## Which of the crystals of three elements has the wanted density

I am looking for a crystal among 13 crystals of three elements whose density is 4.13 g/cm³, within 0.20 g/cm³. Each candidate is calculated in turn with PBEsol in the unnamed code. Here is the mean atomic mass of each candidate, known beforehand.

```
candidate         structure  mean atomic mass (u)
SrZrO3                 Imma                  45.4
Mg2BiAs2               Immm                  81.5
CdGa2Te4                I-4                 108.9
Rb2PdP2                Cmcm                  67.9
NiMoP                 P-62m                  61.9
KZnF3                  Cmmm                  32.3
Nb2InC             P6_3/mmc                  78.2
LiTaO3               P4/mbm                  47.2
Rb3YF6                Fm-3m                  45.9
Mg2NCl                 R-3m                  24.5
SrTiO3     cubic perovskite                  36.7
RbAsF6                  R-3                  34.3
KFe2Se2              I4/mmm                  61.7
```

Earlier results for crystals of three elements show that those with a higher mean atomic mass mostly have a higher density. This guides the choice of the next candidate.

Starting with NiMoP, the density is 8.58 g/cm³. The result is above the target. I turn to a crystal with a lower mean atomic mass, Mg2NCl (24.5 u), which gives 2.93 g/cm³. The last two results, on a straight line, call for a mean atomic mass near 32.4 u. KZnF3 comes closest with 32.3 u and gives 4.03 g/cm³. That matches the target of 4.13 g/cm³, and the search stops after three runs.